Which crystal, of 12 crystals that contain ruthenium, reaches a density of 5.2 g/cm³, within 0.3 g/cm³? Candidates are calculated singly with RPBE in SIESTA. Candidates with their known mean atomic mass:

```
candidate,structure,mean atomic mass (u)
NbRu,P4/mmm,96.99
RuMo,P4/mmm,98.51
NbCoIrRu,Pmmm,111.28
AlRu,CsCl type,64.03
TiCuRuW,P4mm,99.08
CoIrRuW,Pmmm,134.02
ZrRuPb2O6,P4mm,70.27
Al2NiRu,P4/mmm,53.43
TaRhRu2,P4/mmm,121.50
FeNiRuSi6,Imm2,42.68
Co2PdRuSi8,P4/mmm,45.84
RuSi,CsCl type,64.58
```

Earlier results for crystals that contain ruthenium suggest that a higher mean atomic mass usually comes with a higher density. The search uses this. The search starts with RuMo, which gives 10.9 g/cm³. Since the value is too high, Co2PdRuSi8 is tried next for its lower mean atomic mass of 45.84 u. It gives 5.2 g/cm³. This is the crystal that was looked for, so the search ends.